**Progress on adjusting biaxial strain in the (0001) plane to bring the band gap of ZnS (P6_3mc) to a target value**

For ZnS (P6_3mc), the task is to tune the biaxial strain in the (0001) plane until the band gap is 2.077 eV, within 0.007 eV. Each setting is calculated with PBEsol in VASP 6.6.1. The setup allows runs at -1.6, -0.8, 0, +0.8 and +1.6 % only, and nothing in between.

Our first calculation was done at 0 %. It gives 2.122 eV. That is too high, and one run does not tell us which way to go, so we made a second run at -0.8 %. It gives 2.133 eV.

The direction was wrong. On the other side, at +0.8 %, the result is 2.079 eV. That meets the target of 2.077 eV within the tolerance, which ends the search after three runs.